The question is at which share of Si replaced by Sn the band gap of Si3Ge3N8 (P-6) reaches 1.22 eV, within 0.10 eV. I answered it with PBE calculations in GPAW 26.7.0. We can only run at 0, 33.3, 66.7 and 100 %, which means the closest match among those is the best we can report.

First run: 0 %, giving 2.90 eV.

Since the first run used an extreme setting and its value was too high, the search can only move one way from there. The next run, with 66.7 %, gave 1.21 eV. That's within the tolerance, so the search is done.